Unnamed-code calculations with r2SCAN guide the search. The target is a surface energy of 2.152 J/m² for TiVSi4 (Amm2), within 0.010 J/m². We vary the thickness of a film with (010) faces. We restrict the search to the settings we can compute, which are 3.5, 5.2, 7 and 8.7 Å.

Run one uses 5.2 Å and yields 2.042 J/m². This is below the target. We do not yet know the direction, so a second run at 8.7 Å follows. It yields 1.877 J/m². This moves away from the target. So the next run uses 3.5 Å, in the opposite direction. It yields 2.150 J/m². We are within the tolerance now, and the search stops after three runs.